Matching a wanted elastic constant C44 within a set of crystals with the rock-salt structure that contain carbon

The target is an elastic constant C44 of 126.5 GPa, within 3.0 GPa. There are 8 crystals with the rock-salt structure that contain carbon to choose from. Each is calculated in turn with PET-OMAD-S in UPET 0.3.1. The volume per atom of every candidate is known from earlier calculations. We list them below.

```
candidate	volume per atom (Å³)
SiC	8.2
NbC	11.0
GeC	10.2
HfC	12.2
ZrC	12.7
TaC	10.9
InC	13.6
VC	8.7
```

Earlier results for crystals with the rock-salt structure that contain carbon show a trend. Those with a larger volume per atom mostly have a lower elastic constant C44. We use this to guide the choice. The first candidate is GeC. Its elastic constant C44 comes out at 175.6 GPa. The result is above the target. The next choice is NbC, with a larger volume per atom of 11.0 Å³. It gives 100.8 GPa. A straight line through the last two points suggests a volume per atom of about 10.7 Å³. The candidate left that comes nearest is TaC, with 10.9 Å³. It gives 107.5 GPa. This search closes without a result. The target is 126.5 GPa. The results so far place the wanted volume per atom between 10.2 Å³ and 10.9 Å³. No untried candidate has a value there. The best result was 107.5 GPa, for TaC.